Which shear strain between [0001] and [1-100] gives GaAlP2 (R3m) a band gap of 0.53 eV, to within 0.01 eV? PBEsol runs in VASP 6.6.1 settle this. Only the settings 0, +1.2, +2.4 and +3.6 % are available for runs.

At 0 % the first run gives 0.60 eV. The value from the first run, taken at an end of the range, is too high. This leaves the settings on one side only, and +2.4 % comes next, giving 0.53 eV. That is within the tolerance. The search stops here, after two runs.